We search 16 crystals that contain sulfur for a minimum direct gap of 7.45 eV, within 0.07 eV, calculating one candidate at a time with PBEsol in GPAW. Before these calculations, we relax the crystal structures with a different method, r2SCAN. We start with what we have, the mean atomic mass of every candidate:

```
candidate           mean atomic mass (u)
ZnCd3S4 (I-42m)                     66.4
CaMg2CdS4 (Cm)                      41.2
ZnCu2SiSeS3 (Cm)                    49.5
NaLuSeS (I4_1md)                    77.2
Cd4SeS3 (Pmm2)                      78.1
MgCd3S4 (I-42m)                     61.2
Zn2BeSeS2 (P3m1)                    47.1
ZnGa2S4 (I-4)                       47.6
BaMgS2O7 (Ama2)                     30.7
TlBiS2 (R-3m)                      119.4
SnS2 (Fd-3m)                        60.9
ZnAg2SiS4 (Pmn2_1)                  54.7
ZnCd2HgS4 (P3m1)                    77.4
In2Au2SeS3 (C2)                     99.8
Ge2Se3S (C2)                        69.0
BeSO4 (I-4)                         17.5
```

We lean on a trend from earlier results. In crystals that contain sulfur, the ones with a higher mean atomic mass mostly show a smaller minimum direct gap, and that tells us where to look.

We begin with ZnAg2SiS4 and get 1.22 eV. Too low. We move to a lower mean atomic mass and take BaMgS2O7, whose mean atomic mass is 30.7 u. It gives 0.63 eV. Here BaMgS2O7 pulls us away from the target, contrary to what mean atomic mass suggests. So mean atomic mass is not all that matters, and we continue. Since we're below the target, we try BeSO4, with its lower mean atomic mass of 17.5 u. It gives 7.41 eV. So this is the crystal we are looking for, and we stop after three runs.